### A screen of crystals that contain tin by density

Which of 16 crystals that contain tin reaches a density of 5.9 g/cm³, to within 0.2 g/cm³? Candidates are calculated in turn with PET-MAD-S 1.6 in UPET 0.3.1.

The table gives the known mean atomic mass of every candidate.

```
candidate,structure,mean atomic mass (u)
SnSO,P2_13,55.6
Cu3AgHg2Sn2Te8,C2,122.4
Si7Ge4Sn3,Cm,60.2
Ge3Sn3N8,R3,49.0
InCuSn2P4,I-4,67.5
SiSn,I-4m2,73.4
BaSnNCl,R3m,76.4
LaPd2Sn,P4/mmm,117.6
CoCuSn2,P-6m2,90.0
ZnSnAsP,I2_12_12_1,72.5
GeSn,Pmma,95.7
CdSnTeSe,R3m,109.4
Mg4Si2GeSnN8,P1,28.5
Si8GeSn6C,Amm2,63.8
Sn7C,P-43m,105.4
SnAs2Te2S2,I-4m2,84.0
```

Within crystals that contain tin, those with a higher mean atomic mass have mostly shown a higher density in earlier results, and the selection follows this rule.

CdSnTeSe comes first and gives 6.5 g/cm³. A value that is too high calls for a lower mean atomic mass, so GeSn, whose mean atomic mass is 95.7 u, is calculated next, giving 5.5 g/cm³. From a linear estimate, the target should correspond to a mean atomic mass of about 101.2 u. Next is Sn7C, whose mean atomic mass of 105.4 u is nearest to that, giving 5.9 g/cm³. This is the crystal that matches 5.9 g/cm³, found after three runs.